# Finding the strain along [0001] under uniaxial stress that gives AlGaO3 (R3c) a chosen minimum direct gap

Goal: a minimum direct gap of 3.916 eV for AlGaO3 (R3c), within 0.010 eV, by choosing the strain along [0001] under uniaxial stress. Method: PBE+D3(BJ), run in GPAW. The crystal structures were relaxed beforehand with PBEsol. Only the settings 0, +0.8, +1.6 and +2.4 % are open to us.

The first run, at 0 %, gives 4.071 eV.
The first run used an extreme setting. Its value is too high. Only settings on one side remain. The next run uses +0.8 %. It gives 4.013 eV.
A linear estimate from the last two runs points to about +2.14 %. The closest setting we can use is +2.4 %. The result there is 3.883 eV.
One result at +0.8 % and one at +2.4 % enclose the target. The next setting, +1.6 %, lies in between. It yields 3.951 eV.
+1.6 % and +2.4 % are neighbouring settings. The target of 3.916 eV lies between their results. Neither result is within the tolerance. The closest run is +2.4 %, at 3.883 eV. A straight line between the two results reaches the target at about +2.01 %.